## Lattice parameter a of Al4AsP3 (Amm2) as a function of share of P replaced by N

Calculations with PET-OMat-S in UPET are used to find the share of P replaced by N at which the lattice parameter a of Al4AsP3 (Amm2) comes to 3.75 Å, allowing a deviation of 0.03 Å. Calculations can be performed only at the following settings: 0, 33.3, 66.7 and 100 %.

The first run, at 100 %, gives 3.25 Å.

A value that is too low at the extreme setting used first confines the search to one side. Accordingly, the next run is made at 66.7 % and gives 3.52 Å.

According to a straight line through the last two points, the target lies at about 38 %. Of the available settings, 33.3 % is nearest. It yields 3.74 Å.

The deviation from the target is within the tolerance, and the search ends here.